For AlAg (Pm), the volume per atom should reach 16.06 Å³, give or take 0.05 Å³. The setting varied is the biaxial strain in the (001) plane, and each run uses PET-OMAD-S in UPET. Runs are available only at the following settings: -1.5, 0, +1.5 and +3 %.

The search starts at 0 %, which gives 16.15 Å³.

Going to −1.5 % is the natural next step, because the value is too high and stretching a crystal usually gives it more volume. The run at −1.5 % gives 15.92 Å³. Here the search runs out of settings. The result for −1.5 % and the result for 0 % sit on either side of 16.06 Å³, but neither is within the tolerance. Of the two, 0 % comes closest with 16.15 Å³. Joining the two results with a straight line reaches 16.06 Å³ near −0.6 %.